**Picking a crystal by its longitudinal speed of sound from crystals of space group C2/m**

Which of 10 crystals of space group C2/m has a longitudinal speed of sound of 7.738 km/s, within 0.100 km/s? I calculate the longitudinal speed of sound with PET-OMat-S in UPET 0.3.1, one candidate at a time.

For each candidate, the volume per atom is known from earlier work, and I collect the values in the following table.

| candidate | volume per atom (Å³) |
|---|---|
| ZrNb4N5 | 11.310 |
| HfNb4N5 | 11.243 |
| TiNb4N5 | 10.788 |
| Na2Cu2WO6 | 12.887 |
| Ta3NbSe8 | 22.771 |
| Hf6CN5 | 11.818 |
| TaNbRe2 | 16.457 |
| TiAl6W | 15.406 |
| TiAl6Ni | 15.038 |
| TaNbV2C4 | 10.219 |

For crystals of space group C2/m, a larger volume per atom has mostly gone with a lower longitudinal speed of sound in earlier results, and this guides my choice.

1. I start with Na2Cu2WO6. The calculation gives 4.697 km/s.
2. Too low. The next candidate should have a smaller volume per atom, so I pick TaNbV2C4 (10.219 Å³), which gives 7.753 km/s.

This is the crystal I was looking for, so the search ends after two runs.